The target is a lattice parameter a of 4.8124 Å for LaPb3 (Cu3Au type), with a tolerance of 0.0080 Å. We vary the share of Pb replaced by Sn and calculate each setting with PBE in GPAW 26.7.0. Only the settings 0, 33.3, 66.7 and 100 % can be computed, and the search is restricted to these values.

At 66.7 %, the first calculation gives 4.8690 Å. The value is above the target. With only one point we cannot tell the direction, so we try 0 % next and get 4.9683 Å. That took us further from the target, so the next run is at 100 % instead, giving 4.8143 Å. Since this is within the tolerance, we stop here.